**Finding the pressure at which NbBiC2 (P6_3mc) reaches a given volume per atom**

Using r2SCAN+D3(BJ)-ATM in the unnamed code, we search for the pressure at which the volume per atom of NbBiC2 (P6_3mc) lies within 0.1 Å³ of 18.4 Å³. Only the settings 0, 0.5, 1 and 2 GPa are open to calculation, so the search proceeds over this list alone.

At 0 GPa, the starting point, the result is 19.3 Å³. At this stage the value is too high. It is known that pressure lowers the volume per atom, and so the setting 0.5 GPa should bring the value closer to the target. The run gives 19.0 Å³. The last step went the right way but not far enough, so we continue further to 1 GPa. This gives 18.8 Å³. Drawing a straight line through the last two results, we expect the target near 2.00 GPa. We therefore run at 2 GPa, the closest setting available, and obtain 18.4 Å³. This is within the tolerance of the target, so the search ends here.